Question: which pressure brings the volume per atom of In5Cu2 (I4/mmm) to 19.37 Å³, within 0.10 Å³? We use PBE calculations in VASP to find out. You can run the calculation at 0, 2, 4, 6 and 8 GPa, but at no other setting.

We start at 4 GPa. The result is 20.49 Å³. So far the result is too high. We use a known fact here: pressure lowers the volume per atom. This points to 6 GPa, which gives 19.88 Å³.

We draw a straight line through the last two results. It meets the target at about 7.7 GPa. We run at 8 GPa, the closest setting we have, and get 19.40 Å³. This is close enough to 19.37 Å³. We stop after three runs.